## Picking a crystal by its longitudinal speed of sound from among crystals of space group R-3m that contain oxygen

My aim was a crystal with a longitudinal speed of sound of 3.710 km/s, within 0.200 km/s, chosen from 13 crystals of space group R-3m that contain oxygen. I calculated each candidate's longitudinal speed of sound in turn with r2SCAN in the unnamed code.

Earlier calculations already give the volume per atom of each candidate, and I have collected them in the table below.

```
candidate,volume per atom (Å³)
NaCoO2,9.3
AlGaCu2O4,10.4
GaCuO2,10.9
LiRhO2,9.4
AlGaAu2O4,11.6
Cu3AgO2,14.1
Ti2CO,10.0
RbKSn2O3,22.4
InCuO2,13.7
KBiO2,17.4
La4ZrHf3O14,14.3
AlInAu2O4,12.9
ZnCdO2,11.3
```

To pick the next candidate, I leaned on a pattern seen in earlier results for crystals of space group R-3m that contain oxygen: where the volume per atom is larger, the longitudinal speed of sound is mostly lower.

1. The search opens with La4ZrHf3O14, whose longitudinal speed of sound turns out to be 6.329 km/s.
2. Since the value is too high, I chose RbKSn2O3, with a volume per atom of 22.4 Å³, which is larger. The result is 3.775 km/s.

With this, the search is over: this crystal is the one I was after.